### Finding the biaxial strain in the (001) plane that gives Si7Ge (P-4m2) a chosen density

Our task is to find the biaxial strain in the (001) plane for which the density of Si7Ge (P-4m2) comes to 2.725 g/cm³, allowing a deviation of 0.005 g/cm³. The calculations are done with PBE in VASP 6.6.1. Runs were not possible at arbitrary settings. We could use -3, -2, -1 and 0 % and no others.

To start, we try 0 %, which gives 2.688 g/cm³.

The result so far is too low. Since stretching a crystal usually lowers its density, the next setting should lie on the side that corrects this, so we ran −1 %, which gave 2.723 g/cm³. This meets the target within the tolerance, and the search stops here. All together, two runs were made.